**Which of the point defects in crystals that contain nitrogen has the wanted substitution energy**

The task is to find, among 10 point defects in crystals that contain nitrogen, one whose substitution energy is 5.0 eV, within 0.3 eV. I calculate candidates one by one with PBE in the unnamed code.

The change in volume per atom of each candidate is known from earlier calculations and appears in the table below.

```
candidate,crystal structure,defect,change in volume (%)
SiGe2Sn3N8,Pm,"Sb-doped, cell of 42 atoms",0.9
AlGa5N6,P3m1,"Pb-doped, cell of 48 atoms",2.6
BN,zinc blende,"Si-doped, cell of 54 atoms",2.3
NbN,NiAs type,"Ta-doped, cell of 36 atoms",0.0
Al3Ga2InN6,P1,"Mn-doped, cell of 36 atoms",0.6
Al5GaN6,Cm,"C-doped, cell of 36 atoms",0.9
AlGa2N3,P6_3mc,"Hg-doped, cell of 36 atoms",2.3
Sr6GaN5,P6_3/mcm,"O-doped, cell of 24 atoms",0.2
Ge2SiN4,Pm,"Al-doped, cell of 42 atoms",0.1
Li3N,P6/mmm,"C-doped, +1% biaxial strain in the (0001) plane, cell of 32 atoms",1.2
```

The choice follows a trend from earlier results for point defects in crystals that contain nitrogen: a larger change in volume per atom mostly comes with a higher substitution energy. For C-doped Al5GaN6, the first candidate, the substitution energy comes out at 4.4 eV. That is too low, so I take a crystal with a larger change in volume per atom next: C-doped Li3N, whose change in volume per atom is 1.2 %. It gives 3.6 eV. The value for C-doped Li3N moves away from the target, which shows that the change in volume per atom is not the whole story. Since the result lies below the target, I pick Si-doped BN, whose change in volume per atom is larger at 2.3 %. It gives 5.1 eV. This lies within the tolerance, so the search ends with this crystal after three runs.